Finding the strain along [110] under uniaxial stress that gives K2S (antifluorite) a desired volume per atom

At which strain along [110] under uniaxial stress does the volume per atom of K2S (antifluorite) come to 33.26 Å³, within a tolerance of 0.02 Å³? To answer this, a series of r2SCAN+D3(BJ) calculations was run in VASP 6.6.1. Calculations are available only at -1.5, -0.75, 0, +0.75 and +1.5 %, so the answer can be given only in terms of these settings.

At -0.75 %, the initial run produces 32.96 Å³. The value obtained so far is too low, and since stretching a crystal usually gives it more volume, the next run was placed at 0 %, which gave 33.06 Å³. A linear estimate from the two latest runs gives about +1.50 % for the target, and the nearest available setting, +1.5 %, produces 33.26 Å³. No further calculation is required, as this result already lies within the tolerance.